Picking one of the crystals of space group P3m1 by its minimum optical phonon frequency

We look for a crystal with a minimum optical phonon frequency of 65 cm⁻¹, within 3 cm⁻¹. There are 11 crystals of space group P3m1 to choose from. Each candidate is calculated on its own, with PET-OMat-S in UPET 0.3.1. Earlier calculations provide one more number per candidate, the bulk modulus. See the table.

```
candidate    bulk modulus (GPa)
TiSi4C5                     191
CoAgAu4Sn6                   69
HfSi3C4                     179
AlGaInAs3                    57
In3CoCu                      83
Co5NiAg6                    124
Ga6SbP5                      66
Zn6TeS5                      59
Ta3Co2NiSi3                 175
Hg6Te3Se2S                   36
Ti3Al2Mo3C4                 179
```

Among crystals of space group P3m1, the minimum optical phonon frequency is mostly higher where the bulk modulus is higher. This is known from earlier results. We choose candidates with it in mind. We start with Co5NiAg6. Its minimum optical phonon frequency comes out as 20 cm⁻¹. The result is too low, so we go to a higher bulk modulus. The next candidate is TiSi4C5 (bulk modulus 191 GPa). We get 96 cm⁻¹. The linear estimate for the bulk modulus is about 164 GPa. No crystal left matches it exactly. Ta3Co2NiSi3 comes closest with 175 GPa and gives 66 cm⁻¹. The search ends here, after three runs. This is the crystal we looked for.